This search targets a band gap of 5.07 eV, within 0.02 eV, for SiO2 (rutile), varying the strain along [110] under uniaxial stress. All runs use PBE in CP2K. Runs can be performed at -2, -1, 0, +1 and +2 %, and at no other setting.

At 0 %, the first run yields 4.91 eV. The result falls short of the target. To establish the direction, a second run is made at +1 %. It gives 4.83 eV.

A straight line through the last two runs reaches the target at about −2.0 %. The nearest available setting is −2 %, which gives 5.06 eV. This meets the target within the tolerance. In total, three runs were needed.